The task is to find the pressure for which the lattice parameter c of Ti3Cu5Mo2 (P3m1) equals 22.3831 Å, allowing 0.0300 Å. Runs are done with r2SCAN in VASP 6.6.1. Possible settings for the runs: 0, 5, 10 and 15 GPa only.

Run 1, at 15 GPa, gives 21.8534 Å. As the value is too low and pressure usually shortens the lattice parameters, the search moves to 5 GPa. This gives 22.1781 Å. The last two runs, joined by a straight line, meet the target at roughly −1.3 GPa. Using 0 GPa, the nearest available, gives 22.3666 Å. Inside the tolerance, so search finished. Total: three runs.

The table below gives every run, in the order carried out.

```
pressure (GPa)    c (Å)
15              21.8534
5               22.1781
0               22.3666
```